Calculations with AM05 in SIESTA 5.4.2 were used to find at which pressure the band gap of MgPbS2 (P3m1) came to 1.101 eV, within 0.020 eV. Calculations could be carried out only at 0, 2, 4 and 8 GPa.

The first run, at 0 GPa, gave 1.204 eV.
At the outermost setting, the first run had returned a value above the target. The search continued on the one remaining side with 4 GPa, which gave 0.988 eV.
The straight line through the two most recent results crossed the target near 1.9 GPa. At 2 GPa, the nearest available setting, the result was 1.094 eV.
With this value inside the tolerance, the search was complete after three runs.